The question is which biaxial strain in the (001) plane gives WO3 (P4/nmm) a maximum zone-centre phonon frequency without LO shift of 1063.35 cm⁻¹, within a tolerance of 6.00 cm⁻¹. Each step is a calculation with LDA, carried out in Quantum ESPRESSO 7.5. Because runs can only be performed at -1.6, -0.8, 0, +0.8 and +1.6 %, the question comes down to choosing among these settings.

Starting at +1.6 %, the calculation returns 998.82 cm⁻¹.

The search began at the edge of the range, where the result turned out too low. That narrowed the options to settings on one side only, and the following run, with 0 %, gives 1062.44 cm⁻¹. The result sits close enough to the target to count as a hit, and the search finishes after two runs.